Runs with MS2 in VASP 6.6.1 are used to locate the pressure at which the minimum direct gap of Si3N4 (I-43d) equals 4.710 eV, within 0.004 eV. Available settings for the runs: 0, 2, 4, 6 and 8 GPa. No other values can be run.

Starting at 0 GPa, the result is 4.688 eV.

The starting setting was the end of the available range, and its value was too low. The search can move in one direction only. Next: 2 GPa, giving 4.711 eV. The target was 4.710 eV, and this result is within tolerance. Done.